We screen 10 cadmium-doped crystals for a substitution energy of 4.0 eV, allowing 0.1 eV, with sequential r2SCAN calculations in VASP 6.6.1. For each candidate, the distance to the site's neighbours is known from earlier calculations, as the following table shows.

| candidate | crystal structure | defect | mean distance to neighbours (Å) |
|---|---|---|---|
| Al2Pt | antifluorite | Cd-doped, cell of 24 atoms | 2.677 |
| Al | I4/mmm | Cd-doped, cell of 36 atoms | 2.884 |
| CaMg3 | Fm-3m | Cd-doped, cell of 32 atoms | 3.188 |
| Al3Pd2 | P-3m1 | Cd-doped, cell of 30 atoms | 2.671 |
| AlGa2Sb2As | P3m1 | Cd-doped, cell of 24 atoms | 2.715 |
| Ti3Sn | P6_3/mmc | Cd-doped, cell of 24 atoms | 2.941 |
| LiIO3 | P6_3 | Cd-doped, cell of 30 atoms | 2.298 |
| AlIn2Sb2As | P3m1 | Cd-doped, cell of 24 atoms | 2.754 |
| Mg2SeS | R3m | Cd-doped, cell of 28 atoms | 2.595 |
| InCuSe2 | I-42d | Cd-doped, cell of 32 atoms | 2.642 |

The choice of candidates follows a trend seen in earlier results for cadmium-doped crystals. In these, a larger distance to the site's neighbours usually comes with a lower substitution energy. The search begins with Cd-doped Al2Pt, which yields 1.4 eV. A smaller distance to the site's neighbours should raise the result, so we calculate Cd-doped Mg2SeS, with 2.595 Å, and find 1.6 eV. To bring the value up, we move to Cd-doped LiIO3, which has a smaller distance to the site's neighbours (2.298 Å). Its result is 4.1 eV. This crystal fulfils the criterion, which concludes the search.